Suppose we want a crystal with an electron affinity of 3.25 eV, give or take 0.07 eV, among 9 films with (11-20) faces. We calculate the electron affinity of the candidates one by one with r2SCAN+D4, using the unnamed plane-wave code. Before these calculations, the structures had been relaxed with another method, PBEsol.

The table below lists the band gap for each candidate, taken from earlier calculations.

\begin{tabular}{lrrr}
\hline
candidate & crystal structure & film & band gap (eV) \\
\hline
ZnHgSeS(11-20) & P3m1 & 10.1 Å & 1.41 \\
Al2O3(11-20) & R-3 & 7.2 Å & 4.28 \\
Na3I2Br(11-20) & P-6m2 & 8.6 Å & 4.37 \\
GaInSb2(11-20) & R3m & 11.2 Å & 0.73 \\
InF3(11-20) & R-3c & 10.8 Å & 3.75 \\
Al2GaAs3(11-20) & P3m1 & 6.0 Å & 0.49 \\
Zn2Hg3Te4Se(11-20) & R3m & 6.6 Å & 1.43 \\
GaIn3N4(11-20) & R3m & 8.6 Å & 0.69 \\
In2AsP(11-20) & R3m & 10.6 Å & 1.21 \\
\hline
\end{tabular}

For films with (11-20) faces, earlier results show that the band gap and the electron affinity mostly move in opposite directions, so that a larger band gap goes with a smaller electron affinity. We used this trend to pick the next candidate.

The calculation for InF3(11-20), the first candidate, gives 6.33 eV.

That lies above the target, so we move to Na3I2Br(11-20), which has a larger band gap of 4.37 eV. The calculation gives 2.12 eV.

Drawing a straight line through the last two results, we expect the target near a band gap of 4.20 eV. The closest remaining candidate is Al2O3(11-20) (4.28 eV), which yields 3.29 eV.

This crystal fulfils the target of 3.25 eV. It is the one we were looking for, found after three runs.